### Finding the share of Y replaced by In that gives YCuO2 (R-3m) the wanted band gap

At which share of Y replaced by In does the band gap of YCuO2 (R-3m) reach 2.16 eV, within 0.10 eV? We answer this with r2SCAN calculations in the unnamed code. We pick the answer from 0, 33.3, 66.7 and 100 %, because those are the only settings we can run.

Our first run uses 0 % and returns 2.92 eV. Our first run sits at an extreme setting, and its value comes out too high. Only settings on one side remain, so we try 66.7 % next, which gives 1.37 eV. From the last two runs, a linear estimate gives about 33 %. The nearest setting we can use is 33.3 %, and it gives 2.18 eV. With this result inside the tolerance, the search is complete.

The following table collects the runs described above in the order in which they were carried out.

```
share replaced (%)  band gap (eV)
0                            2.92
66.7                         1.37
33.3                         2.18
```